The question here is which of 14 crystals of four elements has a maximum zone-centre phonon frequency without LO shift of 873.7 cm⁻¹, within 20.0 cm⁻¹. The maximum zone-centre phonon frequency without LO shift is calculated one candidate at a time with GFN1-xTB in tblite.

From previous calculations, the volume per atom is known for all of the candidates. These values are collected in the table.

| candidate | volume per atom (Å³) |
|---|---|
| In4As2PN (P-42m) | 24.40 |
| Al3Ga2As3P2 (R3m) | 22.16 |
| Al6SbAsP4 (Pm) | 21.90 |
| Al3SbAsP3 (Pmm2) | 22.64 |
| Al3Ga4BiAs6 (I-4m2) | 24.98 |
| Al2GaAsP2 (Cm) | 21.84 |
| Al3Ga2As4P (R3m) | 22.34 |
| B5SbAs2P2 (Imm2) | 13.24 |
| HfSi4GeN8 (F-43m) | 9.89 |
| Al7InAs3P5 (Cm) | 22.03 |
| Nb2Mo2SeS7 (P3m1) | 17.21 |
| Al5Ga2Sb2As5 (R3m) | 23.61 |
| AlGa3SbAs3 (Amm2) | 24.64 |
| Zr2HfWS8 (C2/m) | 22.79 |

For crystals of four elements, previous calculations suggest that a larger volume per atom usually goes together with a smaller value of the maximum zone-centre phonon frequency without LO shift. The search made use of this trend.

1. Starting with Nb2Mo2SeS7, the maximum zone-centre phonon frequency without LO shift comes out as 396.2 cm⁻¹.
2. The value is too low. The next choice is therefore HfSi4GeN8, which has a smaller volume per atom of 9.89 Å³, and its result is 868.4 cm⁻¹.

This matches the target of 873.7 cm⁻¹ within the tolerance, so the search among the crystals ends here.